Among 12 crystals of three elements, a crystal is sought whose volume per atom is 10.86 Å³, to within 0.30 Å³. For this purpose the volume per atom is calculated candidate by candidate with MS-B86bl using VASP.

The candidates are listed below together with their mean atomic mass, which is already known.

| candidate | structure | mean atomic mass (u) |
|---|---|---|
| LaY3N4 | Pm-3m | 58 |
| Zr2AlN | R-3m | 56 |
| SiSn6O8 | F-43m | 58 |
| SrTiO3 | R-3 | 37 |
| BaNbO3 | cubic perovskite | 56 |
| TiZnO3 | R-3 | 32 |
| SiGe6O8 | F-43m | 39 |
| Ta3MoC4 | Pm-3m | 86 |
| ZrTiAg | P4/nmm | 82 |
| HgPbS2 | P-4m2 | 118 |
| Cu6SiO8 | F-43m | 36 |
| LaYN2 | P4/mmm | 64 |

The selection makes use of the observation, from earlier results for crystals of three elements, that a higher mean atomic mass is mostly accompanied by a larger volume per atom.

As the first candidate, SiGe6O8 is taken. Its volume per atom comes out as 16.86 Å³. To lower the result, a crystal with a lower mean atomic mass is required, and TiZnO3, with 32 u, is selected. It gives 10.63 Å³. This crystal is therefore the one that was sought, and the search ends.